Goal: the biaxial strain in the (001) plane at which the band gap of Al2GaInP4 (Cm) reaches 1.591 eV, within 0.030 eV. Calculations with HSE06@PBE in GPAW answer this. Relaxation of the structures was done earlier, with PBEsol. Runs are possible only at -4.5, -3, -1.5 and 0 %.

The first run, at 0 %, gives 2.164 eV.

Since the first run, at an extreme setting, came out too high, settings on only one side are left. Next: -3 %, giving 1.804 eV.

A straight line through the last two results meets the target at about -4.8 %, so we run at the nearest available setting, -4.5 %, and get 1.575 eV.

The result meets the target of 1.591 eV within tolerance, and the search is complete.

Runs to date, in order of execution:

```
strain (%),band gap (eV)
0,2.164
-3,1.804
-4.5,1.575
```